Finding the strain along [100] under uniaxial stress that gives HfVO4 (Cmmm) a chosen mean nearest-neighbour distance

The aim here is a mean nearest-neighbour distance of 1.9766 Å for HfVO4 (Cmmm), to within 0.0008 Å, by adjusting the strain along [100] under uniaxial stress. Each trial is a calculation with SevenNet-0 in SevenNet. The calculations can only be carried out at a fixed set of settings, namely -0.8, 0, +0.8 and +1.6 %.

A first calculation at +0.8 % yields 1.9881 Å. With the current result too high, physics offers a clear hint: stretching a crystal usually moves its atoms apart. Following that hint, the search moves to -0.8 %, which gives 1.9772 Å. With this, the target of 1.9766 Å is met within the tolerance, and no further runs are needed.